At which strain along [0001] under uniaxial stress does the Fermi velocity of AlAg (WC type) come to 9.937 ×10⁵ m/s, within a tolerance of 0.004 ×10⁵ m/s? To answer this, a series of PBE calculations was run in VASP. Calculations are available only at 0, +0.8, +1.6 and +2.4 %, so the answer can be given only in terms of these settings.

The first setting tried is 0 %, which gives 9.946 ×10⁵ m/s. The opening run used a setting at the limit of the range, and its value turned out to be too high. This left only one side of the range open, so the search moved on to +1.6 %, where the value was 9.876 ×10⁵ m/s. Because the results at 0 % and +1.6 % lie on either side of the target, +0.8 %, a setting between the two, is chosen next, and it gives 9.936 ×10⁵ m/s. The result is thus within the tolerance, which concludes the search after three runs.